Which of the crystals of the CsCl type that contain cobalt has the Young's modulus we want

To find, among 8 crystals of the CsCl type that contain cobalt, the one with a Young's modulus of 187.37 GPa, within 7.00 GPa, I calculated the candidates one by one using PBEsol in VASP.

The following table gives the mean nearest-neighbour distance of all the candidates, as found in earlier calculations.

| candidate | mean nearest-neighbour distance (Å) |
|---|---|
| CoSn | 2.6885 |
| ZnCo | 2.4539 |
| CoGe | 2.4952 |
| InCo | 2.6637 |
| MnCo | 2.4319 |
| NbCo | 2.6424 |
| FeCo | 2.4240 |
| TiCo | 2.5404 |

The choice was guided by earlier results for crystals of the CsCl type that contain cobalt, where those with a larger mean nearest-neighbour distance mostly have a lower Young's modulus.

I started with TiCo, whose Young's modulus came out at 143.58 GPa.

Being too low, the result pointed to a crystal with a smaller mean nearest-neighbour distance. That was CoGe, at 2.4952 Å, with a result of 92.11 GPa.

Against expectation, the value for CoGe drifted away from the target, a sign that the mean nearest-neighbour distance is not all that matters. I went on searching. Since the result was below the target, I moved to FeCo, with a smaller mean nearest-neighbour distance of 2.4240 Å, and got 256.90 GPa.

From a straight line through the last two results I estimated a mean nearest-neighbour distance of about 2.4540 Å, and ZnCo, at 2.4539 Å, was the closest one still untried. Its result was 185.12 GPa.

This is therefore the crystal the search was meant to find, reached after four runs.